The question now is which of 10 crystals that contain aluminium has a shear modulus of 92.3 GPa, to within 3.0 GPa. I calculate the shear modulus with PET-OMat-S in UPET, one candidate at a time.

Earlier calculations give me the formation energy for each candidate, as follows.

```
candidate,structure,formation energy (eV/atom)
AlGa3SbAsP2,Pmm2,-0.3291
Al7Cu2Ru5,P4/mmm,-0.5671
AlCuAg,P3m1,-0.0185
AlSbPN,P3m1,-0.0125
AlGa5N6,Pm,-0.6692
GaAlAs2,Pmn2_1,-0.4017
ScAl2InN4,R-3m,-0.9544
TaNbAl4Co6,Pmm2,-0.4206
Al4CoNi2Rh,Fmm2,-0.7207
TiAl2Ag,P-6m2,-0.2134
```

For crystals that contain aluminium, I know from earlier results that the shear modulus mostly falls as the formation energy rises. Where I need a lower shear modulus, I pick a candidate whose formation energy is higher.

I start with AlSbPN, whose shear modulus comes out at 19.6 GPa. Too low, then. I move to Al7Cu2Ru5, whose formation energy is lower at −0.5671 eV/atom, and get 91.1 GPa. This is near enough to 92.3 GPa, and I take this crystal as the one sought.